We have 13 crystals that contain scandium and want the one whose density of states near the Fermi level is 1.250 states/eV per atom, within 0.040 states/eV per atom. Each candidate gets its own PBE calculation in FLEUR MaX-R8.1, one after another. The starting point is a set of structures relaxed with r2SCAN, a different method from the one behind these results.

For every candidate the mean atomic mass is already known, and here it is:

```
candidate        structure  mean atomic mass (u)
ScRuGe2            Heusler                 72.82
NaSc2AgTe2Se2       P4/mmm                 79.24
Lu3Sc5Te             P-62m                 97.48
ScZrInC              P-6m2                 65.75
ScSn2          cubic Laves                 94.13
ScCu2               I4/mmm                 57.35
KScNb2O6            P4/mmm                 36.59
ScCdGe              P6_3mc                 76.67
ScN              rock salt                 29.48
ScRuGe               P-62m                 72.89
ScGa2Ru            Heusler                 71.37
Lu3Sc5Se             P-62m                 92.07
YScAl2As4           I4/mmm                 60.94
```

Earlier results for crystals that contain scandium show that a higher mean atomic mass mostly goes with a higher density of states near the Fermi level, and we use that to pick the next candidate.

Our first pick is NaSc2AgTe2Se2. It comes out at 0.264 states/eV per atom.

Since that is too low, ScSn2, with a higher mean atomic mass of 94.13 u, is next. Result: 1.238 states/eV per atom.

This is the one we wanted, and the search ends after two runs.